The target is a longitudinal speed of sound of 4.092 km/s, within 0.040 km/s. The candidates are 11 crystals that contain silver. One candidate at a time is calculated with PBEsol in VASP. Each candidate has a volume per atom from earlier calculations. These values are collected in the table.

```
candidate           volume per atom (Å³)
Y2Ti4AgAuO12 (Pm)                   11.5
AgW3 (Immm)                         15.9
In3Ni2Ag (Cmmm)                     18.4
K3AgCl4 (Pm-3m)                     27.3
CuAgSn2 (P-3m1)                     20.3
Mg2AlAgTe4 (I-42m)                  31.6
Ca2AgSb (Heusler)                   25.7
Ga2AgAsSe2 (I-4m2)                  23.8
Ag3Pt (P6_3/mmc)                    16.1
BeAg2GeS4 (I-42m)                   19.2
BeAg2SnSe4 (I-42m)                  23.8
```

This search draws on earlier results for crystals that contain silver. In those, the longitudinal speed of sound was mostly lower when the volume per atom was larger. The next candidate is chosen accordingly. Candidate one is Y2Ti4AgAuO12. The calculated value is 4.284 km/s. This is above the target. The next candidate should have a larger volume per atom. The choice is AgW3 (15.9 Å³), which gives 4.734 km/s. The calculation for AgW3 did not bring the target closer. Clearly the volume per atom does not decide alone. The search continues. Since the value exceeds the target, I took Ca2AgSb, whose volume per atom is larger at 25.7 Å³. The result was 4.060 km/s. This crystal meets the target of 4.092 km/s. The search ends here.